We want the biaxial strain in the (0001) plane at which Ge (P6_3/mmc) has a volume per atom of 23.097 Å³, to within 0.060 Å³, and we find it with PBE+rVV10L calculations in VASP 6.6.1. Results can be obtained for -3, -2, -1 and 0 % and nothing in between.

We start at 0 % and get 23.895 Å³. Physics gives a clear hint here, since stretching a crystal usually gives it more volume. As the value so far is too high, the next step is -1 %, which yields 23.489 Å³. A linear estimate from the last two runs points to about -2.0 %. The nearest setting we can use is -2 %, and it gives 23.096 Å³. That is close enough, and the search ends.

The table below lists every run described above, in the order in which they were made.

\begin{tabular}{lr}
\hline
strain (\%) & volume per atom (Å³) \\
\hline
0 & 23.895 \\
-1 & 23.489 \\
-2 & 23.096 \\
\hline
\end{tabular}